Using PBE in VASP, I searched for the pressure at which the Fermi velocity of YC2 (I4/mmm) equals 9.19 ×10⁵ m/s, within a tolerance of 0.03 ×10⁵ m/s. As it stands, we can compute results at 0, 3, 6 and 12 GPa and at no other settings.

At 12 GPa, the first calculation gave 9.77 ×10⁵ m/s. With the extreme setting of the first run giving too high a result, every remaining candidate lay on a single side of it. Of these, 6 GPa was tried next, and the calculation returned 9.51 ×10⁵ m/s. On a straight line through the two latest runs, the target falls at about −1.4 GPa. The run at 0 GPa, the closest available, gave 9.19 ×10⁵ m/s. With this result the target is met within the tolerance, after three runs.